### Screening crystals that contain vanadium by maximum atomic spin moment

Here the search runs over 8 crystals that contain vanadium. The aim is a maximum atomic spin moment of 1.15 μB, within 0.01 μB, and each candidate is calculated separately with rVV10 in the unnamed code.

Earlier calculations give the mean nearest-neighbour distance of every candidate. These values are collected in the following table.

```
candidate         mean nearest-neighbour distance (Å)
HfVSe2S2 (P-3m1)                                 2.56
HfVSe2S2 (P3m1)                                  2.55
TiVS4 (P-3m1)                                    2.41
ZrVS4 (P-3m1)                                    2.50
VS2 (P6_3mc)                                     2.37
HfVSe4 (P-3m1)                                   2.62
VSnS4 (P-3m1)                                    2.51
HfVS4 (P-3m1)                                    2.49
```

The choice is guided by what earlier results show for crystals that contain vanadium: a larger mean nearest-neighbour distance usually comes with a larger maximum atomic spin moment.

We begin with HfVSe2S2 (P3m1) and obtain 1.13 μB.

The value falls short, so we pick HfVSe2S2 (P-3m1), whose mean nearest-neighbour distance is larger at 2.56 Å. It yields 1.16 μB.

This crystal is therefore the one we were looking for.